We look for a crystal among 11 crystals that contain sulfur with a minimum direct gap of 1.27 eV, to within 0.09 eV. Each candidate is calculated separately, using PBEsol in VASP. For each candidate, the formation energy is already available from earlier calculations. The values are as follows.

```
candidate	formation energy (eV/atom)
SnPb4TeS4 (R3m)	-0.49
LiGaS2 (Pna2_1)	-1.04
Zn3SeS2 (P31m)	-0.75
Mg2CdSe2S (Imm2)	-1.04
Rb2S (antifluorite)	-1.03
Pt8SeS7 (P1)	-0.42
Zn4Te3S (Cm)	-0.46
Na2Cd3S4 (P-43m)	-0.70
FeS2 (Pa-3)	-0.71
Ag2HgSiTe3S (Cm)	-0.13
Li2ZnGeSe2S2 (Fmm2)	-0.81
```

In earlier results for crystals that contain sulfur, the minimum direct gap has mostly been smaller where the formation energy is higher, so the formation energy serves as a guide for picking candidates.

We start with Ag2HgSiTe3S, which gives 0.31 eV.

The target lies above this result, so the search continues with Pt8SeS7, which has a lower formation energy of −0.42 eV/atom. It yields 0.27 eV.

The result for Pt8SeS7 does not follow the rule of thumb and moves away from the target. We keep in mind that the formation energy is not the only factor and go on. Since the value is too low, we pick FeS2, whose formation energy is lower at −0.71 eV/atom. The calculation gives 0.36 eV.

That is too low, so the next candidate has a lower formation energy: Rb2S, with −1.03 eV/atom. It gives 2.42 eV.

Fitting a straight line to the last two results places the target at a formation energy of about −0.85 eV/atom. Li2ZnGeSe2S2, at −0.81 eV/atom, is the closest of those left, and its result is 1.23 eV.

Since this matches 1.27 eV within the tolerance, the search ends with this crystal.